The target here is a volume per atom of 31.8 Å³ for ScGe2SbTe5 (P3m1), accepted within 0.1 Å³. Runs at different values of the biaxial strain in the (0001) plane are calculated with rVV10 in the unnamed code until one meets it. Runs are available only at the following settings: 0, +1.2, +2.4 and +3.6 %.

The search starts at 0 %, where the result is 30.5 Å³. The next setting follows from the fact that stretching a crystal usually gives it more volume. Since the value so far is too low, the run is made at +2.4 %, and the result is 31.4 Å³. A linear estimate from the last two results places the target near +3.5 %. The next run is therefore at +3.6 %, the closest setting available, and it gives 31.8 Å³. This result is within the tolerance, so the search ends here.